Among 12 crystals that contain magnesium, a crystal with a maximum zone-centre phonon frequency without LO shift of 1423.0 cm⁻¹ ± 50.0 cm⁻¹ is sought. Candidates are calculated one by one with PET-OMat-S in UPET.

Each candidate is listed with its mean atomic mass, which is already known.

```
candidate	mean atomic mass (u)
Mg2Ni4RhRuC2 (I4/mmm)	51.14
MgSiN2 (R3m)	20.10
SrMg2SnH8 (P-3m1)	21.92
Li2MgSiGe2 (R3m)	35.26
MgZnHgTe3 (P3m1)	112.18
MgCdSn2O4 (P3m1)	54.77
Mg4PbAs2P2 (P4/mmm)	57.36
MgAgP (P-62m)	54.38
Mg2Pt (antifluorite)	81.23
Mg3Te2Se (P-3m1)	67.85
MgAuBi (P4/nmm)	143.42
CaMgH4 (P2_1/m)	11.40
```

The selection uses a trend seen in earlier results for crystals that contain magnesium: a higher mean atomic mass mostly comes with a lower maximum zone-centre phonon frequency without LO shift.

1. Li2MgSiGe2 is taken first. Result: 342.7 cm⁻¹.
2. The value is below the target. The next candidate, CaMgH4, has a lower mean atomic mass (11.40 u) and gives 1389.8 cm⁻¹.

With a deviation from 1423.0 cm⁻¹ inside the tolerance, this crystal is the one sought.